This section seeks, among 11 crystals of space group P-4m2, a crystal whose longitudinal speed of sound equals 5.33 km/s to within 0.04 km/s, with each candidate calculated in turn using EAM as implemented in LAMMPS.

Earlier calculations have already provided the mean nearest-neighbour distance for every candidate, and these values are collected below.

| candidate | mean nearest-neighbour distance (Å) |
|---|---|
| Co2Ni3Cu3 | 2.507 |
| FeCo2Ni4Pt | 2.495 |
| FeCo3Ni3Pd | 2.511 |
| Fe2Co3Ni3 | 2.509 |
| Fe2Ni3Pt3 | 2.550 |
| Ta5Pt2W | 2.675 |
| Co3Ni3Pt2 | 2.542 |
| TaPt2W5 | 2.628 |
| FeCo3Pt4 | 2.570 |
| TaW7 | 2.629 |
| TiFeNi3Pt3 | 2.557 |

For crystals of space group P-4m2, earlier results indicate that a larger mean nearest-neighbour distance mostly comes with a lower longitudinal speed of sound. This relation is used to direct the search.

For the first candidate, Ta5Pt2W, the result is 4.05 km/s. Because the value is below the target, Co2Ni3Cu3 is tried next, since its mean nearest-neighbour distance of 2.507 Å is smaller. It returns 5.34 km/s. This crystal thus meets the target of 5.33 km/s, which concludes the search.